At which biaxial strain in the (001) plane does the density of TaWMo2 (P2/m) reach 14.17 g/cm³, within 0.03 g/cm³? EAM calculations in LAMMPS are used to find out. Runs are available only at -2, -1, 0, +1 and +2 %.

The first run, at 0 %, gives 14.24 g/cm³. The current value is too high, and stretching a crystal usually lowers its density. This points to +2 % as the next setting. It gives 13.92 g/cm³. With the target bracketed by 0 % and +2 %, the setting +1 % between them comes next. It yields 14.08 g/cm³. The target of 14.17 g/cm³ lies between the results for the neighbouring settings 0 % and +1 %, but neither is within the tolerance. The closest is 0 %, with 14.24 g/cm³. A straight line between the two results reaches the target at about +0.4 %.